### Density of Cr6Cu2CN (Fm-3m) as a function of biaxial strain in the (111) plane

We search for the biaxial strain in the (111) plane that brings the density of Cr6Cu2CN (Fm-3m) to 6.96 g/cm³ within 0.01 g/cm³, using r2SCAN in the unnamed code. We can run calculations only at 0, +1.2, +2.4 and +3.6 %.

We start at 0 % and obtain 7.18 g/cm³. The current result is too high, and stretching a crystal usually lowers its density. The search therefore tries +2.4 % next and obtains 7.04 g/cm³. The straight line through the two latest runs hits the target at about +3.8 %. We take +3.6 %, the nearest setting, and obtain 6.96 g/cm³. This meets the target: +3.6 % gives 6.96 g/cm³, after three runs.

The runs described above appear below in chronological order.

```
strain (%)  density (g/cm³)
0                      7.18
2.4                    7.04
3.6                    6.96
```